**Screening crystals with the antifluorite structure by minimum direct gap**

Target: a minimum direct gap of 2.95 eV, within 0.09 eV. The candidates are 9 crystals with the antifluorite structure. Their minimum direct gap is calculated one by one with HSE06@PBE in GPAW. The geometries were not relaxed in these runs. They had been relaxed with r2SCAN before. The mean atomic mass needs no calculation here. The known values are listed below.

\begin{tabular}{lr}
\hline
candidate & mean atomic mass (u) \\
\hline
Li2Te & 47 \\
Ca2Si & 36 \\
K2Te & 69 \\
Rb2S & 68 \\
Rb2Se & 83 \\
Be2C & 10 \\
K2O & 31 \\
Li2O & 10 \\
Na2Te & 58 \\
\hline
\end{tabular}

Earlier results cover crystals with the antifluorite structure. In them, a smaller minimum direct gap usually accompanies a higher mean atomic mass. That trend guides which candidate comes next.

1. The search starts with Li2O. The result is 7.21 eV.
2. The result is above the target. So a crystal with a higher mean atomic mass comes next: K2Te, at 69 u. It yields 2.90 eV.

The match is found. The search ends here, after two runs.